**Determination of the strain along [100] under uniaxial stress at which ZrHf2TiO8 (Pmm2) attains a specified volume per atom**

The aim is a volume per atom of 13.422 Å³ (tolerance 0.010 Å³) for ZrHf2TiO8 (Pmm2), to be reached by adjusting the strain along [100] under uniaxial stress. All runs are carried out with UPET at the PET-OMAD-S level. No settings other than -1.5, 0, +1.5 and +3 % are available for runs.

At 0 %, a value of 13.270 Å³ is obtained. Because stretching a crystal usually gives it more volume, a value that is too low indicates on which side the search should continue. Accordingly, +1.5 % is tried next, and 13.339 Å³ is obtained.

The last two runs, joined by a straight line, put the target at roughly +3.3 %. The run is made at +3 %, the nearest available setting, and gives 13.421 Å³. The target of 13.422 Å³ is thus reached within the tolerance, and the search ends here.